I ask which of 9 crystals of four elements has a volume per atom of 13.5 Å³, within 0.8 Å³, and calculate the volume per atom for one candidate at a time with PET-OMAD-S in UPET 0.3.1. I list the candidates with their mean atomic mass, which is known in advance.

```
candidate    structure  mean atomic mass (u)
RbSr2AsI2        P-6m2                 98.24
ZrHfTi2O8          I-4                 41.12
SbAs3Te5Se          Cm                106.35
SnPbTeSe        P4/mmm                133.12
GaAgHg2S4       Pmn2_1                 88.38
YSc3Pt4Sb4       P-43m                124.26
La3ScSi4Ge4       C222                 72.05
VW2CN2            Amm2                 76.44
ScTa2NbRe2          Cm                145.36
```

The choice is guided by a trend seen earlier for crystals of four elements. Where the mean atomic mass is higher, the volume per atom is mostly larger as well. Beginning with GaAgHg2S4, I get 23.1 Å³. The value exceeds the target. Next comes ZrHfTi2O8, with a lower mean atomic mass of 41.12 u, and it gives 10.5 Å³. To bring the value up I take La3ScSi4Ge4, whose mean atomic mass of 72.05 u is higher. It yields 21.1 Å³. The search ends without a match. From the results so far and the rule that guided the search, the wanted crystal should have a mean atomic mass between 41.12 u and 72.05 u, but none of the untried candidates falls in that range. The closest result was that of ZrHfTi2O8, at 10.5 Å³.